Screening crystals that contain niobium for a given minimum direct gap

Using r2SCAN in VASP 6.6.1, we calculate the minimum direct gap of 13 crystals that contain niobium one by one until a value of 2.71 eV, within 0.08 eV, is found. Values of mean nearest-neighbour distance for all candidates, known from earlier calculations, are collected in the table below.

```
candidate,mean nearest-neighbour distance (Å)
MgNbVO6 (Cm),1.810
LiNbS3 (R3c),2.347
Sr2NbBiO6 (Amm2),2.030
Na2TaNbO6 (R3),2.006
Y2TaNbO8 (Immm),2.021
CsNbO3 (cubic perovskite),2.232
LiNbO3 (P4mm),1.922
Rb2TaNbO6 (P4/mmm),2.191
LaScTaNbO8 (P2),1.973
Ba2NbInO6 (P4/mmm),2.184
YNbCd2O6 (Cc),2.048
NbGaO4 (P2_1/c),1.994
NbAlO4 (P2_12_12),1.918
```

For crystals that contain niobium, earlier results indicate that the minimum direct gap is mostly smaller where the mean nearest-neighbour distance is larger. This trend guides the search.

The calculation begins with LiNbO3 and yields 3.11 eV.

This is above the target, so a crystal with a larger mean nearest-neighbour distance is next: NbGaO4, with 1.994 Å. It gives 2.71 eV.

This crystal is therefore the one sought, found after two runs.